The aim is the pressure at which TiBiO3 (cubic perovskite) has a lattice parameter a of 3.8928 Å, to within 0.0030 Å. Calculations use SevenNet-l3i5 in SevenNet. The available settings are 0, 2, 4 and 8 GPa. No other setting can be run.

A first run at 0 GPa yields 3.9494 Å. It is known that pressure usually shortens the lattice parameters. Because the current value is too high, the next run used 2 GPa and obtained 3.9338 Å. By a straight line through the last two runs, the target lies at about 7.3 GPa. Taking the nearest setting, 8 GPa, the result is 3.8911 Å. That meets the target: at 8 GPa, the result is 3.8911 Å, after three runs.